Which biaxial strain in the (10-10) plane gives SiC (P3m1) a mean nearest-neighbour distance of 1.903 Å, to within 0.002 Å? PBE runs in GPAW 26.7.0 settle this. Runs are possible only at the following settings: -3, -1.5, 0, +1.5 and +3 %.

The search starts at 0 %, which gives 1.898 Å.

So far the value is too low, and stretching a crystal usually moves its atoms apart. Hence the next run uses +3 %. Result: 1.907 Å.

A straight line through the last two runs reaches the target at about +1.7 %. The nearest available setting is +1.5 %, which gives 1.903 Å.

That is within the tolerance. The search stops here, after three runs.